Among 12 crystals that contain hafnium, we search for a density of states near the Fermi level of 0.244 states/eV per atom, with a tolerance of 0.008 states/eV per atom. The density of states near the Fermi level is calculated for one candidate after another, with MS-B86bl in VASP 6.6.1.

The following table lists the mean atomic mass of the candidates, which is already known.

| candidate | mean atomic mass (u) |
|---|---|
| HfTiAl4 (F-43m) | 56 |
| ZrHfAl4 (F-43m) | 63 |
| HfP (P6_3/mmc) | 105 |
| HfTaMoC3 (Imm2) | 82 |
| HfTaNbC3 (Imm2) | 81 |
| HfTaWC3 (Imm2) | 97 |
| HfB (Cmcm) | 95 |
| HfNiGe (P6_3mc) | 103 |
| Hf2AlN (R-3m) | 99 |
| HfTaAl4 (F-43m) | 78 |
| HfGe (Cmcm) | 126 |
| HfTaVC3 (Imm2) | 74 |

Earlier results for crystals that contain hafnium show a trend. Those with a higher mean atomic mass mostly have a lower density of states near the Fermi level. I used this to choose the next candidate. The first candidate is HfB. Its density of states near the Fermi level comes out as 0.509 states/eV per atom. That value is too high. We move to a higher mean atomic mass and take HfP, whose mean atomic mass is 105 u. The result is 0.246 states/eV per atom. This result is within the tolerance, so the search is over. This is the crystal we wanted.